The aim was to find which of 11 crystals of space group P3m1 had a Debye temperature of 210.14 K, within 10.00 K. The Debye temperature was calculated for one candidate at a time with PET-OMat-S+D3(BJ) in UPET 0.3.1. Known values of the mean atomic mass for the candidates were as follows.

<table>
<tr><th>candidate</th><th>mean atomic mass (u)</th></tr>
<tr><td>Ga4In2Sb3As3</td><td>92</td></tr>
<tr><td>Zn3CdTe2SeS</td><td>84</td></tr>
<tr><td>Zn6Te2Se3S</td><td>76</td></tr>
<tr><td>AlGa2In3N6</td><td>50</td></tr>
<tr><td>InAlSb2</td><td>96</td></tr>
<tr><td>Cd3Te2Se</td><td>112</td></tr>
<tr><td>Ga2InAs3</td><td>80</td></tr>
<tr><td>Mg3Zn3Te5S</td><td>78</td></tr>
<tr><td>MgCd2Te2Se</td><td>97</td></tr>
<tr><td>Zn2BeSeS2</td><td>47</td></tr>
<tr><td>GaAlN2</td><td>31</td></tr>
</table>

Earlier results for crystals of space group P3m1 showed that those with a higher mean atomic mass mostly had a lower Debye temperature. This trend guided the choice of candidates.

The first calculation, for GaAlN2, returned 741.60 K. The result lay above the target. The next candidate, Cd3Te2Se, had a higher mean atomic mass (112 u) and gave 156.22 K. A straight line through the two latest results set the target near a mean atomic mass of 105 u, so MgCd2Te2Se, at 97 u, was calculated next. It gave 166.05 K. Below target, so the search moved to a lower mean atomic mass: Ga4In2Sb3As3 (92 u) gave 247.72 K. Linear estimate of the mean atomic mass at the target: about 94 u. Nearest remaining candidate: InAlSb2 (96 u). Result: 211.43 K. This was the crystal sought, and the search for 210.14 K ended after five runs.